Which of the crystals that contain scandium has the wanted density of states near the Fermi level

The question was which of 13 crystals that contain scandium had a density of states near the Fermi level of 0.70 states/eV per atom, within 0.07 states/eV per atom. I calculated the density of states near the Fermi level for one candidate at a time with r2SCAN in VASP. Values of mean nearest-neighbour distance for all candidates were available from earlier calculations, as follows:

```
candidate   structure  mean nearest-neighbour distance (Å)
ScAs         P6_3/mmc                                2.681
ScHgF4           R-3m                                2.184
ScNi3B2        P6/mmm                                2.193
MgSc2C2         P-3m1                                2.351
Sc2AuSn         F-43m                                3.015
MgSc        CsCl type                                3.116
Sc2GaC2        I4/mmm                                2.044
Ba2ScHfO6       Fm-3m                                2.251
Sc3Al        P6_3/mmc                                3.062
Sc2NiO4        I4/mmm                                1.893
Lu3Sc5S         P-62m                                2.955
ScNi3      Cu3Au type                                2.601
YSc3N           Pm-3m                                2.519
```

In earlier results for crystals that contain scandium, the density of states near the Fermi level was mostly higher when the mean nearest-neighbour distance was larger, which I used to pick the next candidate.

First I calculated Sc2NiO4. Its density of states near the Fermi level was 0.09 states/eV per atom.

The result was below the target, so the next candidate needed a larger mean nearest-neighbour distance. I chose Ba2ScHfO6 (2.251 Å), which gave 0.70 states/eV per atom.

That matched the target of 0.70 states/eV per atom within the tolerance, which made this crystal the answer.